For 11 crystals of space group P3m1 that contain nitrogen, a shear modulus of 135 GPa is sought, within 6 GPa. One candidate at a time is calculated, using MACE-MPA-0 in MACE.

For each candidate, formation energy has already been calculated. The results are given in the table.

```
candidate  formation energy (eV/atom)
HfRuN                         −0.5994
Ta3Nb5N8                      −1.0921
B5SbN6                        −0.6109
MgSnN2                        −0.3022
MgSiN2                        −0.8829
MgGeN2                        −0.4471
In2PN                          0.0332
ZrHfNb2N4                     −1.4345
InBAsN                        −0.0356
HfNbCN                        −1.0867
ZrTiMoN3                      −1.2158
```

The choice is guided by earlier results for crystals of space group P3m1 that contain nitrogen. In these, a higher formation energy mostly went with a lower shear modulus.

A first calculation is made for In2PN. It gives 29 GPa.

The result is too low. A lower formation energy is therefore sought. MgSiN2 is chosen (−0.8829 eV/atom), and it gives 43 GPa.

The value is too low. The next candidate, ZrHfNb2N4, has a lower formation energy (−1.4345 eV/atom). For it, 175 GPa is obtained.

By a linear estimate, a formation energy of about −1.2673 eV/atom is needed. The closest remaining candidate is ZrTiMoN3 (−1.2158 eV/atom). The result is 98 GPa.

The search ends without a match. From the results so far and the search rule, the wanted crystal should have a formation energy between −1.4345 eV/atom and −1.2158 eV/atom. No untried candidate falls in this range. The closest result was obtained for ZrTiMoN3, at 98 GPa.